**How to find the pressure that gives ScZrInCo2 (Cmmm) a wanted mean nearest-neighbour distance**

Using LDA in GPAW, we calculate the mean nearest-neighbour distance of ScZrInCo2 (Cmmm) at several settings of the pressure, looking for the one that gives 2.533 Å within 0.001 Å. Runs are available at 0, 2.5, 5 and 7.5 GPa and at no other settings.

We start at 0 GPa and get 2.541 Å.

The value so far is too high. We know that pressure usually brings the atoms closer together, so the next setting to try is 2.5 GPa. It gives 2.533 Å. That result is close enough to 2.533 Å, and we can stop.